The question addressed here is which biaxial strain in the (001) plane gives GaIn6As2P5 (I4mm) a density of 6.086 g/cm³, to within 0.008 g/cm³. Runs are carried out with PBEsol in VASP. It should be borne in mind that the workflow permits runs at 0, +0.8, +1.6 and +2.4 % alone.

At 0 %, the starting point, the result is 6.117 g/cm³. The value so far is too high. Since stretching a crystal usually lowers its density, the next setting lies on the side this indicates, and +1.6 % gives 6.027 g/cm³. Fitting a straight line to the last two results puts the target at roughly +0.55 %. The closest setting that can be used is +0.8 %, and it gives 6.088 g/cm³. With this the target of 6.086 g/cm³ is met to within tolerance, and no further runs are needed.